# Searching crystals of space group P-4m2 for a crystal of given minimum direct gap

Goal: find, among 13 crystals of space group P-4m2, one with a minimum direct gap of 1.354 eV (±0.100 eV). Each candidate is calculated in turn with G0W0@PBEsol in VASP. Relaxation was done separately, with PBEsol.

The table gives the mean atomic mass, known beforehand for all candidates.

```
candidate   mean atomic mass (u)
ZrHfS4                        66
Si3Ge                         39
AlIn5P6                       66
CdZnS2                        60
ZnPbS2                        84
Ti2Pt2SiGe                    98
ZrHfSe4                       98
ZrHfTi2O8                     41
YNbO4                         41
B2SbP                         44
Al3InP4                       40
ScAlGa2N4                     33
Cd2TeSe                      108
```

For crystals of space group P-4m2, previous calculations show mean atomic mass and minimum direct gap mostly moving in opposite directions: a higher mean atomic mass, a smaller minimum direct gap. The choice follows from that.

The first candidate is YNbO4, with a minimum direct gap of 3.358 eV. Since the value is too high, the next candidate is Ti2Pt2SiGe, whose mean atomic mass is higher (98 u). Result: 1.295 eV. It matches 1.354 eV, which ends the search after two runs.